Which share of La replaced by Lu brings the lattice parameter a of LaTe3 (single layer) to 4.4343 Å, within 0.0040 Å? The answer is sought with SevenNet-0 in SevenNet. Calculations are available only at the following settings: 0, 25, 50, 75 and 100 %.

Starting at 100 %, the run gives 4.3230 Å. Starting at an extreme setting gave a value below the target. The remaining candidates therefore all lie on one side, and 75 % is tried next. The result is 4.3562 Å. From the last two runs, a linear estimate gives about 16 %. The closest available setting, 25 %, yields 4.4244 Å. Continuing in the same direction, the run at 0 % yields 4.4466 Å. Neither 0 % nor 25 % gives a result within the tolerance, although the target of 4.4343 Å falls between them and no setting lies in between. Of the two, 25 % comes closer, with 4.4244 Å. A straight line through both results meets the target at roughly 14 %.